We ask at which biaxial strain in the (0001) plane the volume per atom of TiSiO4 (P6_3mc) reaches 19.90 Å³, within 0.02 Å³, and answer with rigid-ion Morse calculations in LAMMPS. We treat the settings as a discrete list: -0.5, 0, +0.5 and +1 %. A run at any value outside this list is not possible.

Our first setting is +1 %. It gives 20.25 Å³. The last value is too high, and stretching a crystal usually gives it more volume. So we step to +0.5 %, where the calculation returns 20.13 Å³. We fit a straight line to the last two runs and read off about -0.46 %. The run at -0.5 %, nearest to that, gives 19.90 Å³. The result matches 19.90 Å³ within the tolerance, which ends the search.

Here are all the runs from this section, in the order we carried them out.

| strain (%) | volume per atom (Å³) |
|---|---|
| 1 | 20.25 |
| 0.5 | 20.13 |
| -0.5 | 19.90 |